**Finding the biaxial strain in the (0001) plane at which SiC (P6_3mc) reaches a target minimum direct gap**

Using PBEsol+D3(BJ) in SIESTA, we searched for the biaxial strain in the (0001) plane at which the minimum direct gap of SiC (P6_3mc) equalled 3.211 eV within 0.006 eV. The available settings were -2.4, -1.6, -0.8 and 0 %, and no calculations were made between or beyond them.

The search started with a run at -1.6 %, which gave 3.172 eV. As the first value was too low and its trend unknown, a second run was made at 0 %, which gave 3.244 eV. The linear estimate from the last two runs was about -0.73 %. The closest setting available was -0.8 %, and it gave 3.213 eV. With the result inside the tolerance around the target of 3.211 eV, the search finished after three runs.